The question here is which of 14 point defects in crystals that contain nitrogen reaches a defect formation energy of 3.86 eV, give or take 0.20 eV. We calculated the defect formation energy one candidate at a time, using PET-OMat-S in UPET. Earlier calculations give us the outward shift of the neighbours of each candidate, listed in the following table.

<table>
<tr><th>candidate</th><th>crystal structure</th><th>defect</th><th>mean outward shift of neighbours (Å)</th></tr>
<tr><td>ZrHf3C2N2</td><td>Pm</td><td>N vacancy (next to 5 Hf and 1 Zr), cell of 31 atoms</td><td>0.1</td></tr>
<tr><td>YAlIn2N4</td><td>P3m1</td><td>In vacancy (site 2 of 2), +1.5% biaxial strain in the (0001) plane, cell of 31 atoms</td><td>0.3</td></tr>
<tr><td>ScV4N5</td><td>P4/mmm</td><td>V vacancy, cell of 29 atoms</td><td>0.1</td></tr>
<tr><td>Si2GeN4</td><td>P1</td><td>N vacancy (site 9 of 16), cell of 27 atoms</td><td>0.0</td></tr>
<tr><td>Sc2AlGaN4</td><td>P4/mmm</td><td>Al-on-Sc antisite, cell of 32 atoms</td><td>-0.1</td></tr>
<tr><td>WMo7N8</td><td>Pmm2</td><td>N vacancy (site 3 of 4), cell of 31 atoms</td><td>0.0</td></tr>
<tr><td>Ti2CN</td><td>R-3m</td><td>Ti vacancy (next to 3 C and 3 N), cell of 31 atoms</td><td>0.1</td></tr>
<tr><td>Sc6InN7</td><td>Immm</td><td>Sc vacancy (site 3 of 3), cell of 27 atoms</td><td>0.1</td></tr>
<tr><td>ZrHfN2</td><td>P4/mmm</td><td>Hf vacancy, cell of 31 atoms</td><td>0.1</td></tr>
<tr><td>SiGe5N8</td><td>Pm</td><td>N vacancy (site 7 of 8), cell of 27 atoms</td><td>-0.1</td></tr>
<tr><td>TiCrN2</td><td>P4/mmm</td><td>N vacancy (next to 2 Cr and 4 Ti), cell of 31 atoms</td><td>0.1</td></tr>
<tr><td>TaNbCN</td><td>Amm2</td><td>Nb vacancy (site 1 of 3), cell of 23 atoms</td><td>0.0</td></tr>
<tr><td>Al3InN4</td><td>P3m1</td><td>N vacancy (site 1 of 8), cell of 47 atoms</td><td>0.0</td></tr>
<tr><td>TiTaCN</td><td>P4/mmm</td><td>Ti vacancy, cell of 31 atoms</td><td>0.0</td></tr>
</table>

Previous results for point defects in crystals that contain nitrogen suggest that the outward shift of the neighbours and the defect formation energy tend to rise together: a larger outward shift of the neighbours mostly means a higher defect formation energy. We let this guide our choice. For the Ti vacancy in Ti2CN, our first candidate, we get a defect formation energy of 5.73 eV. This is higher than we want, so we went to the N vacancy in Si2GeN4, whose outward shift of the neighbours of 0.0 Å is smaller. We get 4.01 eV. Since this is within the tolerance of the target, we can stop here.